Search for a target longitudinal speed of sound among crystals of three elements

The aim is to find which of 11 crystals of three elements has a longitudinal speed of sound of 5.569 km/s, within 0.100 km/s. The longitudinal speed of sound is calculated for one candidate at a time with MACE-MPA-0 in MACE. The following table gives the known mean atomic mass of every candidate.

| candidate | mean atomic mass (u) |
|---|---|
| Ga3In5Au4 (P-43m) | 130.9 |
| TiAl2Ag (P4/mmm) | 52.4 |
| Co3Rh2Ru (P3m1) | 80.6 |
| TaMo5N6 (P3m1) | 62.1 |
| HfW3Si5 (Cm) | 96.7 |
| Co2CuTe4 (spinel) | 98.8 |
| TiAlCu (Imma) | 46.1 |
| In5BN6 (R3) | 55.7 |
| InCu3O2 (Cmme) | 56.2 |
| Mn2FeCo5 (I4/mmm) | 57.5 |
| Ni2PdSn4 (P1) | 99.8 |

Earlier results for crystals of three elements show that those with a higher mean atomic mass mostly have a lower longitudinal speed of sound. This was used to guide the choice.

Starting with Ga3In5Au4, the calculated longitudinal speed of sound is 2.844 km/s. Since the value is too low, the next candidate should have a lower mean atomic mass. TaMo5N6 (62.1 u) is chosen and gives 5.534 km/s. This crystal is therefore the one that was looked for.